Which of 12 crystals that contain zirconium reaches a maximum zone-centre phonon frequency without LO shift of 245.47 cm⁻¹? A deviation of up to 20.00 cm⁻¹ is accepted. The candidates are calculated one after the other, using PBEsol in the unnamed plane-wave code.

The following table gives the mean nearest-neighbour distance of the candidates. These values come from earlier calculations.

```
candidate,structure,mean nearest-neighbour distance (Å)
Zr2Mo2SiC3,P6_3mc,2.245
ZrMoSi,Fmmm,2.601
ZrPdSi,P-62m,2.586
Sr2ZrSnO6,Fm-3m,2.210
ZrNb2CN2,P3m1,2.214
Ba3ZrSn2O9,P-3m1,2.234
Zr2Cr2ReW,C2/m,2.710
Zr3SnPb2O9,P-3m1,2.182
Zr3CN2,I4/mmm,2.285
Zr4SiC3,P6_3/mmc,2.351
Zr2TiIn,P4/mmm,3.007
Zr3NbO8,Pmmm,2.168
```

The choice of candidates relies on earlier results for crystals that contain zirconium. There, the maximum zone-centre phonon frequency without LO shift mostly falls as the mean nearest-neighbour distance rises. Those with a larger mean nearest-neighbour distance mostly have a lower maximum zone-centre phonon frequency without LO shift. Run 1: ZrPdSi. Result: 363.50 cm⁻¹. The last result is too high. A crystal with a larger mean nearest-neighbour distance is next. This is Zr2Cr2ReW, with a mean nearest-neighbour distance of 2.710 Å. It gives 333.18 cm⁻¹. The value lies above the target. So the next candidate should have a larger mean nearest-neighbour distance. Zr2TiIn is chosen, at 3.007 Å. Its result is 253.33 cm⁻¹. This crystal is the one sought. The search ends after three runs.